Among 11 films that contain tungsten, we look for a density of states near the Fermi level of 0.946 states/eV per atom within 0.020 states/eV per atom, calculating one candidate after another with PBE in VASP. Earlier calculations give the mean nearest-neighbour distance of each candidate:

\begin{tabular}{lrrr}
\hline
candidate & crystal structure & film & mean nearest-neighbour distance (Å) \\
\hline
VWN2(10-10) & P-3m1 & 9.7 Å & 2.0539 \\
Ta2WSi6(001) & C222 & 13.1 Å & 2.5507 \\
W4Mo(010) & Fmmm & 9.0 Å & 2.6898 \\
NbW(010) & Cmme & 9.2 Å & 2.7448 \\
Fe2NiW2(001) & – & 7 Å, W at the surface & 2.4825 \\
Co3W(0001) & P6\_3/mmc & 8.2 Å & 2.4525 \\
WSi2(100) & I4/mmm & 4.8 Å & 2.5588 \\
TaWMo(010) & Cmmm & 13.5 Å & 2.7235 \\
GaW4S8(001) & F-43m & 14.7 Å & 2.3382 \\
WP(100) & Pnma & 14.2 Å & 2.4619 \\
WMoC2(10-10) & P-3m1 & 7.6 Å & 2.1429 \\
\hline
\end{tabular}

Earlier results for films that contain tungsten show that those with a larger mean nearest-neighbour distance mostly have a higher density of states near the Fermi level. This guides the choice of candidates.

First, WSi2(100): the result is 0.860 states/eV per atom.

The result falls short of the target. We move to a larger mean nearest-neighbour distance and take W4Mo(010) (2.6898 Å), which yields 0.813 states/eV per atom.

W4Mo(010) did not follow the expected trend: its result lies further from the target. Other factors besides the mean nearest-neighbour distance matter, and the search continues. To raise the value, the next candidate has a larger mean nearest-neighbour distance. This is NbW(010) at 2.7448 Å, giving 0.931 states/eV per atom.

The result is close enough to 0.946 states/eV per atom, and this crystal completes the search.